**Finding a target ionisation energy among films with (11-20) faces**

Calculations with r2SCAN+D4 in the unnamed code are used to identify which of 9 films with (11-20) faces has an ionisation energy of 7.3 eV, to within 0.1 eV. They are done one candidate at a time. Before the present calculations, all structures were relaxed with PBEsol. The table below lists the band gap of every candidate, taken from earlier calculations.

```json
[
  {"candidate": "Al2O3(11-20)", "crystal structure": "R-3", "film": "4.8 Å", "band gap (eV)": 4.2},
  {"candidate": "GaInSb2(11-20)", "crystal structure": "R3m", "film": "4.5 Å", "band gap (eV)": 1.3},
  {"candidate": "InF3(11-20)", "crystal structure": "R-3c", "film": "8.1 Å", "band gap (eV)": 3.9},
  {"candidate": "Na3I2Br(11-20)", "crystal structure": "P-6m2", "film": "4.3 Å", "band gap (eV)": 4.8},
  {"candidate": "Al2GaAs3(11-20)", "crystal structure": "P3m1", "film": "6.0 Å", "band gap (eV)": 0.5},
  {"candidate": "ZnHgSeS(11-20)", "crystal structure": "P3m1", "film": "8.1 Å", "band gap (eV)": 1.6},
  {"candidate": "In2AsP(11-20)", "crystal structure": "R3m", "film": "6.3 Å", "band gap (eV)": 0.7},
  {"candidate": "Zn2Hg3Te4Se(11-20)", "crystal structure": "R3m", "film": "6.6 Å", "band gap (eV)": 1.4},
  {"candidate": "GaIn3N4(11-20)", "crystal structure": "R3m", "film": "8.6 Å", "band gap (eV)": 0.7}
]
```

Among films with (11-20) faces, a larger band gap has mostly been found together with a higher ionisation energy in earlier results. The search makes use of this. Starting with Zn2Hg3Te4Se(11-20), the ionisation energy is found to be 5.3 eV. Too low. We move to a larger band gap and take Al2O3(11-20), whose band gap is 4.2 eV. The result is 7.3 eV. Since this is within the tolerance, this crystal is the one that was looked for.